This search looks through 15 cadmium vacancies for a defect formation energy of 4.12 eV, within 0.10 eV. I ran r2SCAN calculations in the unnamed code for one candidate after another.

From earlier calculations I already have the outward shift of the neighbours for every candidate, as shown in the following table.

| candidate | crystal structure | defect | mean outward shift of neighbours (Å) |
|---|---|---|---|
| MgZnCd2TeS3 | Pm | Cd vacancy (next to 3 S and 1 Te), cell of 31 atoms | −0.134 |
| Zn3CdO4 | P3m1 | Cd vacancy (site 2 of 2), cell of 47 atoms | 0.029 |
| Cd5Se4S | Imm2 | Cd vacancy (next to 4 Se), cell of 29 atoms | −0.197 |
| ZnCd6Se3S4 | R3m | Cd vacancy (site 4 of 6), cell of 41 atoms | −0.073 |
| CdGeAs2 | I-42d | Cd vacancy, cell of 31 atoms | −0.280 |
| Cd3Se2S | Cm | Cd vacancy (site 1 of 6), cell of 35 atoms | −0.134 |
| Cd6Se5S | R3 | Cd vacancy (site 4 of 4), cell of 23 atoms | −0.087 |
| CdPbAs2 | I-42d | Cd vacancy, cell of 31 atoms | −0.360 |
| Zn2CdO3 | Cmc2_1 | Cd vacancy, cell of 23 atoms | 0.118 |
| ScInCdO4 | R3m | Cd vacancy, cell of 48 atoms | 0.014 |
| Cd4SeS3 | Pmm2 | Cd vacancy (next to 4 S), cell of 31 atoms | −0.059 |
| MgCdSeS | Pmm2 | Cd vacancy, cell of 31 atoms | −0.348 |
| HgCdTe2 | P3m1 | Cd vacancy, cell of 35 atoms | −0.247 |
| Cd6TeSe2S3 | Cm | Cd vacancy (site 6 of 6), cell of 35 atoms | −0.066 |
| ZnCd2S3 | Imm2 | Cd vacancy, cell of 29 atoms | −0.085 |

Among cadmium vacancies, earlier results indicate that a larger outward shift of the neighbours usually comes with a higher defect formation energy. This tells me which candidate to try. I started with the Cd vacancy in ZnCd6Se3S4 and obtained 4.43 eV. Since the value exceeds the target, I took the Cd vacancy in MgZnCd2TeS3, whose outward shift of the neighbours is smaller at −0.134 Å. The result was 3.76 eV. A straight line through the last two results puts the target at an outward shift of the neighbours of about −0.101 Å. Of the remaining candidates, the Cd vacancy in Cd6Se5S comes nearest (−0.087 Å), and it gave 4.04 eV. This crystal is the one I was looking for.